**Matching a given electron affinity among films with (100) faces**

The aim is to find which of 13 films with (100) faces has an electron affinity of 2.4 eV, within 0.1 eV. The electron affinity is calculated for one candidate at a time with HSE06@PBE in GPAW. Structural relaxation preceded these calculations and was performed with PBE. The candidates and their band gaps, taken from earlier calculations, are as follows.

```
candidate         crystal structure                    film  band gap (eV)
Sr2MgB2O6(100)                 C2/m                   4.0 Å            4.1
Al4N3F3(100)                     C2                  12.3 Å            2.8
LaAlO3(100)                  I4/mcm                   8.1 Å            5.5
GeSnO4(100)                  Pmn2_1                   7.7 Å            1.9
Sr2ZnCdP2F2(100)                  –  8 Å, Cd at the surface            1.1
MgSiN2(100)                  Pna2_1                   5.3 Å            3.5
AlIn2As3(100)                 I-4m2                   6.4 Å            0.9
Zn3SO2(100)                    Imm2                   7.0 Å            3.2
Si3Pb2C5(100)                    C2                  15.0 Å            1.4
MgH2(100)                    rutile                   6.8 Å            4.3
Ga5AsP4(100)                   Imm2                   7.9 Å            1.9
AlGa2SbAs2(100)               I-4m2                   8.4 Å            1.4
Pb3TeSe2(100)                  Immm                   8.9 Å            1.3
```

Among films with (100) faces, earlier calculations indicate that those with a larger band gap generally have a smaller electron affinity, and the selection was made on this basis.

1. For the first candidate, AlIn2As3(100), the electron affinity comes out as 4.4 eV.
2. This result is too high, so a crystal with a larger band gap is taken next: Zn3SO2(100), with 3.2 eV. It gives 4.1 eV.
3. To lower the result, a candidate with a larger band gap is selected: LaAlO3(100) (5.5 eV), giving 1.7 eV.
4. The straight line through the two latest results indicates a band gap of about 4.8 eV. Among those left, MgH2(100), at 4.3 eV, is nearest. It yields 2.4 eV.

As the result lies within the tolerance, the search ended with this crystal.